Using PBE in VASP, we search for the strain along [001] under uniaxial stress that brings the volume per atom of MgZnAl4O8 (F-43m) to 9.68 Å³, accepting any result within 0.01 Å³. The available settings are -3, -2, -1 and 0 %, and any answer must come from this list.

Our first calculation was done at 0 %. It gives 9.74 Å³. Our current value was too high. Physics helps here: stretching a crystal usually gives it more volume. That fixes the side of the next setting, -1 %, and the run there gave 9.72 Å³. A straight line through the last two runs reaches the target at about -3.0 %. The nearest setting available is -3 %, and it gives 9.66 Å³. From a linear estimate through the last two points, the target lies near -2.3 %. We ran the closest available setting, -2 %, and obtained 9.69 Å³. This result is inside the tolerance, so the search is complete.